We look for the biaxial strain in its plane at which Sb4Se3S3 (single layer) has a film height of 6.90 Å, within 0.01 Å. The runs use PET-MAD-S 1.6+D3(BJ) in UPET. Admissible settings: -1, 0, +1 and +2 %. No intermediate values can be computed.

A first calculation at 0 % returns 6.97 Å. This is too high. One run does not show which way to go, so a second run is made at +2 %. It gives 6.82 Å.

Fitting a straight line to the last two runs gives roughly +0.9 %. The closest setting is +1 %, where the value is 6.90 Å. The deviation from the target 6.90 Å is within the tolerance. The search ends here.

For reference, the runs are tabulated here in the order in which they were carried out.

```
strain (%),height (Å)
0,6.97
2,6.82
1,6.90
```